Finding the biaxial strain in the (001) plane that gives Hf2TaNbC4 (C2/m) a chosen density

The question here is at which biaxial strain in the (001) plane the density of Hf2TaNbC4 (C2/m) reaches 11.70 g/cm³, to within 0.06 g/cm³. We answer it with PBEsol calculations in VASP 6.6.1. The available settings are -3, -1.5, 0, +1.5 and +3 %. Any answer therefore has to be one of these values.

A first run at 0 % returns 12.22 g/cm³.
The result so far is too high. Since stretching a crystal usually lowers its density, the next setting should lie on the side that corrects this, so we ran +1.5 %, which gave 11.94 g/cm³.
A linear estimate from the last two runs puts the target at roughly +2.8 %. The nearest setting available is +3 %, and the run there yields 11.68 g/cm³.
This result meets the target within the tolerance, so we stopped the search at this point.

The next table gathers the runs from this section in the sequence in which they were done.

| strain (%) | density (g/cm³) |
|---|---|
| 0 | 12.22 |
| 1.5 | 11.94 |
| 3 | 11.68 |